Using GPAW 26.7.0 with PBE, we determine the biaxial strain in the (100) plane at which the mean nearest-neighbour distance of Si2Ge2SnC (Imm2) comes to 2.1455 Å, allowing a tolerance of 0.0020 Å. Runs are limited to 0, +1.2, +2.4 and +3.6 %, and no intermediate settings are available.

The initial calculation at +3.6 % yields 2.1694 Å. So far the value is too high. It is known that stretching a crystal usually moves its atoms apart. The search therefore moves to +2.4 %, which gives 2.1582 Å. Drawing a straight line through the two most recent points gives about +1.0 % for the target. The closest setting we can use is +1.2 %, and it yields 2.1469 Å. The target value is thus reached within the tolerance, and the search ends at this point.